The question addressed is at which biaxial strain in the (100) plane the density of MgZn2O3 (Cm) reaches 4.52 g/cm³, within 0.01 g/cm³. This is answered by MACE-MPA-0 calculations in MACE. Runs are possible at 0, +1.2, +2.4 and +3.6 % and at no other settings.

A first run was made at +2.4 %, giving 4.47 g/cm³.

It is known that stretching a crystal usually lowers its density. As the current value is too low, +1.2 % is chosen for the next run, and a value of 4.52 g/cm³ is obtained.

The value is accepted, since it falls within the tolerance of the target. The search ends after two runs.